Matching a target formation energy among crystals that contain lead

The question was which of 10 crystals that contain lead had a formation energy of -0.3200 eV/atom, within 0.0200 eV/atom. The formation energy was calculated for one candidate at a time with PET-OMat-S in UPET 0.3.1. The following table lists the mean nearest-neighbour distance of every candidate, as obtained in earlier calculations.

```
candidate      structure  mean nearest-neighbour distance (Å)
ZnCdSn2PbSe5          Cm                                 2.75
HgPb4Te4Se           R3m                                 3.11
Cd2Pb2Te3Se         Pmmm                                 3.08
Ge3Pb3C2             R3m                                 2.32
ZnCdCu4Pb2Te8       Amm2                                 2.66
Si3Ge8Sn2Pb           Cm                                 2.50
Ge3SnPb2           I-4m2                                 2.75
Ge7SnPb6              C2                                 2.76
Hg2Pb3SeS4           R3m                                 2.92
Cu2Pb             I4/mmm                                 2.67
```

The search was guided by a trend seen earlier for crystals that contain lead: where the mean nearest-neighbour distance was larger, the formation energy was mostly lower.

1. First, Cu2Pb was taken, giving a formation energy of 0.2388 eV/atom.
2. A candidate with a larger mean nearest-neighbour distance was needed because the result was too high. Cd2Pb2Te3Se, with 3.08 Å, gave -0.3575 eV/atom.
3. The result was too low, so a crystal with a smaller mean nearest-neighbour distance was taken next: Ge7SnPb6, whose mean nearest-neighbour distance is 2.76 Å. It gave 0.2252 eV/atom.
4. Since the value exceeded the target, the next candidate was Hg2Pb3SeS4, with a larger mean nearest-neighbour distance of 2.92 Å. Its result was -0.3062 eV/atom.

This crystal matched the target of -0.3200 eV/atom, and the search was ended after four runs.